# Determination of the biaxial strain in the (001) plane at which BaPtSi3 (I4mm) attains a specified mean nearest-neighbour distance

The aim is a mean nearest-neighbour distance of 2.609 Å (tolerance 0.003 Å) for BaPtSi3 (I4mm), to be reached by adjusting the biaxial strain in the (001) plane. All runs are carried out with VASP 6.6.1 at the rMS-RPBEl level. Runs are limited to the following settings: -4.5, -3, -1.5 and 0 %.

The first run, at −1.5 %, gives 2.628 Å. The current value being too high, the next setting is taken on the side indicated by the fact that stretching a crystal usually moves its atoms apart. At −4.5 %, 2.589 Å is found. The last two runs, joined by a straight line, put the target at roughly −3.0 %. The run is made at −3 %, the nearest available setting, and gives 2.609 Å. With this result inside the tolerance, the search is complete after three runs.

The runs described above are listed below in the order in which they were carried out.

```
strain (%)  mean nearest-neighbour distance (Å)
−1.5                                      2.628
−4.5                                      2.589
−3                                        2.609
```